The task is to find the pressure at which MnNiPdPt (Pmmm) has a mean nearest-neighbour distance of 2.679 Å, within 0.004 Å, using PET-OMat-S in UPET 0.3.1. Calculations are available only at 0, 4, 8 and 16 GPa.

The first run, at 4 GPa, gives 2.656 Å. So far the result is too low, and pressure usually brings the atoms closer together. The search therefore continues with 0 GPa, giving 2.678 Å. The search therefore ends, since the result is within the tolerance.